Our target is a volume per atom of 17.03 Å³ for Ti2Pt2SiGe (P-4m2), with a tolerance of 0.02 Å³. The setting we vary is the biaxial strain in the (001) plane, and each run uses PBEsol in VASP 6.6.1. Only the settings -0.75, 0, +0.75 and +1.5 % can be used for runs.

At 0 %, the first calculation gives 16.93 Å³.

The next run uses +1.5 %. It was chosen because the value so far is too low and because stretching a crystal usually gives it more volume. The result is 17.14 Å³.

A linear estimate based on the last two runs points to about +0.71 %. At +0.75 %, the closest setting available, we obtain 17.03 Å³.

Since this is close enough to 17.03 Å³, within the tolerance, no further runs are needed. The search took three runs in total.